Films that contain silicon screened for a given electron affinity

The question was which of 13 films that contain silicon would give an electron affinity of 3.57 eV, with a tolerance of 0.07 eV. Candidates were calculated one after the other with LDA in SIESTA 5.4.2. All structures used here had first been relaxed with PBEsol.

The table below gives the band gap for each candidate, taken from calculations made earlier.

```
candidate	crystal structure	film	band gap (eV)
MgSiO3(001)	C2/m	22.1 Å	2.720
Si3N4(0001)	P6_3/m	5.8 Å	2.272
Si2CN4(100)	Aea2	5.5 Å	3.427
Si2GeSn(11-20)	R3m	8.1 Å, H-capped	1.102
SiGe3(10-10)	P6_3mc	10.3 Å, H-capped	0.785
SiGe5C6(10-10)	P31m	9.5 Å	0.403
Si5Sn(100)	I-4m2	4.0 Å, H-capped	1.445
ZnSiN2(11-20)	R3m	9.2 Å	1.319
Si3Sn(11-20)	P3m1	6.0 Å, H-capped	2.001
SiGeN2O(010)	Cc	8.5 Å	2.345
SiGeO4(001)	P-42_1m	11.2 Å	0.847
TiPdSi2(010)	Pmc2_1	4.8 Å	0.173
Si3SnC4(11-20)	P3m1	8.0 Å	0.233
```

For films that contain silicon, earlier results had shown that the band gap and the electron affinity mostly moved in opposite directions, with a larger band gap giving a smaller electron affinity. We relied on this when choosing. SiGeO4(001) was taken first, and its electron affinity came out at 5.70 eV. The result was above the target, and we moved to a larger band gap with Si2CN4(100) (3.427 eV), which gave 3.24 eV. A straight line through the last two results put the target at a band gap of about 3.081 eV. Of the candidates left, MgSiO3(001) came nearest, at 2.720 eV, and it gave 3.55 eV. This was the crystal in question, found after three runs.